# Finding the strain along [100] under uniaxial stress at which SiGe (Ama2) reaches a set volume per atom

This search looks for the strain along [100] under uniaxial stress at which the volume per atom of SiGe (Ama2) equals 21.47 Å³ within 0.02 Å³. Each run is a Tersoff calculation in LAMMPS 22 Jul 2025. The workflow only runs at a fixed set of settings, so I can choose among -1.6, -0.8, 0, +0.8 and +1.6 % and no other values.

The first run, at 0 %, gives 21.28 Å³. The value so far is too low. Since stretching a crystal usually gives it more volume, I moved to +0.8 %, which gave 21.37 Å³.

A straight line through the last two runs reaches the target at about +1.69 %. The nearest available setting is +1.6 %, which gives 21.47 Å³. The value is within the tolerance, which completes the search in three runs.